Which of the sheets that contain phosphorus has the wanted band gap

The task is to find a crystal with a band gap of 1.4 eV, within 0.1 eV, among 11 sheets that contain phosphorus. Calculations run one by one with PBEsol in VASP 6.6.1.

The mean nearest-neighbour distance of each candidate is known from earlier calculations. The table below lists them.

| candidate | mean nearest-neighbour distance (Å) |
|---|---|
| Cd2AsPO6 | 1.7809 |
| VSbP2Cl2 | 2.5396 |
| Al2PBr | 2.4657 |
| Zn2PI | 2.3925 |
| In2PBr | 2.6475 |
| Ga2PBr | 2.4412 |
| Si3AsP2 | 2.2868 |
| BePTe3 | 2.4546 |
| ZrVPTe2 | 2.5808 |
| AlGa3P2Br2 | 2.4522 |
| Hf4P2Se3Cl2O | 2.4027 |

For sheets that contain phosphorus, earlier results link mean nearest-neighbour distance and band gap. A larger mean nearest-neighbour distance mostly means a smaller band gap. The next candidate is chosen on that basis.

1. Candidate 1 is In2PBr. The calculated band gap is 0.2 eV.
2. That is too low. Next comes a crystal with a smaller mean nearest-neighbour distance: Si3AsP2, at 2.2868 Å. It gives 1.5 eV.

This crystal fits. The search is complete after two runs.